NiSi2 (fluorite): the density of states near the Fermi level as a function of the share of Si replaced by Bi

The task is to determine the share of Si replaced by Bi that brings the density of states near the Fermi level of NiSi2 (fluorite) to 0.286 states/eV per atom ± 0.006 states/eV per atom, by calculations with LDA in VASP 6.6.1. The accessible settings are limited to 0, 6.25, 12.5 and 25 %.

The search begins at 12.5 %, which gives 0.350 states/eV per atom. A second point is needed, as the first is too high and says nothing about the trend. At 25 % the value is 0.424 states/eV per atom. A straight line through the last two runs reaches the target at about 1.7 %. The nearest available setting is 0 %, which gives 0.287 states/eV per atom. With the target at 0.286 states/eV per atom, the result falls within the tolerance. The search therefore stops.

All runs are collected in the following table, in chronological order.

| share replaced (%) | DOS within 0.4 eV of the Fermi level (states/eV per atom) |
|---|---|
| 12.5 | 0.350 |
| 25 | 0.424 |
| 0 | 0.287 |